The question addressed was at what pressure the mean nearest-neighbour distance of RuSi (CsCl type) would be 2.5030 Å, with a tolerance of 0.0020 Å. It was answered by a series of PBEsol calculations in ABINIT 10.8.3. Runs were possible only at the following settings: 0, 3, 6 and 12 GPa.

The first run, at 0 GPa, gave 2.5212 Å.
The current value was too high, and because pressure usually brings the atoms closer together, the search turned to the side this implied. At 6 GPa the result was 2.5037 Å.
This value satisfied the tolerance set for the target, and the search finished after two runs in total.